Which of the crystals that contain cadmium has the wanted mean nearest-neighbour distance

This search looks among 10 crystals that contain cadmium for one with a mean nearest-neighbour distance of 2.4997 Å, within 0.0300 Å. Candidates are calculated one by one with MACE-MPA-0 in MACE 0.3.16.

For each candidate, the known mean atomic mass is shown in the table.

```
candidate          mean atomic mass (u)
Cd5HgTe3S3 (P3m1)                103.47
MgCd3S4 (P3m1)                    61.22
Cd4Se3S (Cm)                      89.83
Be5CdO6 (Cm)                      21.12
CdCoSe2 (Cm)                      82.32
Mg3Cd3Se5S (P31m)                 69.76
Mg7CdO8 (P3m1)                    25.66
MgAl4CdS8 (F-43m)                 35.79
GaCd2Ni3 (P4/mmm)                 78.44
Cd3Te2Se (P3m1)                  111.90
```

For crystals that contain cadmium, earlier results link the mean atomic mass and the mean nearest-neighbour distance. A higher mean atomic mass mostly means a larger mean nearest-neighbour distance. The choice of candidates follows this rule.

The search begins with CdCoSe2. Its mean nearest-neighbour distance is 2.4482 Å. The result is below the target. The next choice is Cd5HgTe3S3, with a higher mean atomic mass of 103.47 u. It gives 2.6652 Å. By a linear estimate, the target needs a mean atomic mass of about 87.34 u. Among the remaining crystals, Cd4Se3S is closest at 89.83 u. Its result is 2.6433 Å. The screening stops here with no hit. By the guiding rule and the data so far, the mean atomic mass of the wanted crystal should lie between 82.32 u and 89.83 u. Among the untried candidates, none has a mean atomic mass in this window. The closest value came from CdCoSe2: 2.4482 Å.